We searched for the biaxial strain in the plane normal to [001] that brought the energy above the undeformed crystal of BaAg2GeS4 (I-42m) to 6.0 meV/atom, within 0.5 meV/atom, using PBEsol calculations in the unnamed code. Runs were limited to -3, -2.25, -1.5 and -0.75 %, and the answer was sought among these settings only.

We started at -0.75 %, which gave 0.7 meV/atom.

Because the energy rises as the crystal is deformed further, a value that was too low pointed towards -1.5 %. The run at -1.5 % gave 2.9 meV/atom.

The change was in the right direction but too small, so we went on to -2.25 % and obtained 6.3 meV/atom.

That result was close enough to 6.0 meV/atom, so the search stopped after three runs.